We search for the biaxial strain in the (010) plane that brings the in-plane stress of CoNiSiGe (P2_1/m) to 2.553 GPa ± 0.300 GPa. All runs use MACE-MPA-0 in MACE. The available settings are -2, -1, +1 and +2 %. No other settings can be run.

The search begins at −2 %, which gives −2.630 GPa. The last result is too low, and more stretching needs more tensile stress. The next setting is +1 %. It yields 1.236 GPa. A linear estimate from the last two runs puts the target near +2.0 %. We run at +2 %, the closest setting, and get 2.389 GPa. This value is within the tolerance of the target. The search took three runs in total.